# Finding a crystal with a required band gap among crystals that contain oxygen

We wish to identify which of 10 crystals that contain oxygen comes within 0.06 eV of a band gap of 3.38 eV. Each candidate is calculated separately in the unnamed plane-wave code with r2SCAN+rVV10. The table below gives the mean atomic mass of each candidate, which is known in advance.

| candidate | structure | mean atomic mass (u) |
|---|---|---|
| MgO | CsCl type | 20.2 |
| Ta2O5 | C2/m | 63.1 |
| BaZrO3 | cubic perovskite | 55.3 |
| Ta2O5 | I4/mmm | 63.1 |
| TeO2 | P4_12_12 | 53.2 |
| BaTiO3 | cubic perovskite | 46.6 |
| SrO2 | I4/mmm | 39.9 |
| Pb3O4 | Pbam | 97.9 |
| TiO2 | rutile | 26.6 |
| SiO2 | Imma | 20.0 |

It helps to know a trend seen in earlier results for crystals that contain oxygen: a higher mean atomic mass usually comes with a smaller band gap. We rely on this trend when picking candidates.

For the first run we choose Pb3O4, and obtain 1.26 eV. Since the value is too low, the next candidate should have a lower mean atomic mass. We take Ta2O5 (C2/m) (63.1 u) and find 2.58 eV. If we draw a straight line through the last two results, we expect the target near a mean atomic mass of 42.0 u. The closest remaining crystal is SrO2 (39.9 u), which yields 3.41 eV. This crystal therefore meets the target of 3.38 eV, and the search is complete. It took three runs.